For V4Zn5 (I4/mmm), the biaxial strain in the (001) plane is varied until the calculated in-plane stress equals -0.97 GPa within 0.20 GPa. All runs use PBEsol in VASP 6.6.1. Calculations are available only at the settings -1.6, -0.8, +0.8 and +1.6 %.

The search begins at -1.6 %, where the result is -1.86 GPa. At this stage the value was too low. It is known that more stretching needs more tensile stress. The search therefore turned to -0.8 %, and the result was -0.89 GPa.

That result is within the tolerance, and the search is complete after two runs. Exactly -0.97 GPa would correspond, by interpolation between the runs, to about -0.866 %.